Using PBEsol in SIESTA, we go through 14 crystals that contain fluorine one at a time, looking for a band gap of 6.084 eV within 0.300 eV. Here is the formation energy for each candidate, taken from earlier calculations.

```
candidate          structure  formation energy (eV/atom)
ScHF2                 P4/mmm                     -2.8205
SrF2                fluorite                     -4.1102
NaAgF3      cubic perovskite                     -1.7286
KAgF3       cubic perovskite                     -1.9254
CuF                   I4/mmm                     -0.8354
NaCoF3                  Cmcm                     -2.3034
MnNF                  Pmn2_1                     -1.1638
Ba2ClF3                Pn-3m                     -3.5889
NaMgF3                  Pnma                     -3.3552
VOF                     Pnma                     -2.6127
MnGa2FeF10              C2/m                     -2.5112
BaCdSbF               P4/nmm                     -1.9181
Cs2PdF6                Fm-3m                     -2.3097
NaMgF3      cubic perovskite                     -3.3030
```

Earlier results give a guide for crystals that contain fluorine: when the formation energy is higher, the band gap is mostly smaller. First up is SrF2, with a band gap of 6.826 eV. Since the result is above the target, we pick Ba2ClF3, with a higher formation energy of -3.5889 eV/atom. Result: 6.013 eV. This crystal meets the target, and we stop after two runs.